This search concerns Al2CoCu (R3m) and its Fermi velocity. The target is 3.06 ×10⁵ m/s, with a tolerance of 0.01 ×10⁵ m/s. The setting to vary is the biaxial strain in the (10-10) plane, and the runs use PBE in Quantum ESPRESSO 7.5. Calculations are available only at 0, +1, +2 and +3 %.

The search starts at 0 %. The result is 3.08 ×10⁵ m/s. With the starting setting at the edge of what is available and its result above the target, the search can only proceed in one direction. It moves to +2 %, where the calculation returns 2.98 ×10⁵ m/s. Between 0 % and +2 % the value crosses the target. The next setting, +1 %, lies in that range. It yields 3.02 ×10⁵ m/s. Between 0 % and +1 % the result passes the target of 3.06 ×10⁵ m/s. Neither of these neighbouring settings lands within the tolerance. There is no further setting between them. The closest is 0 %, giving 3.08 ×10⁵ m/s. Linear interpolation places the target at about +0.3 %.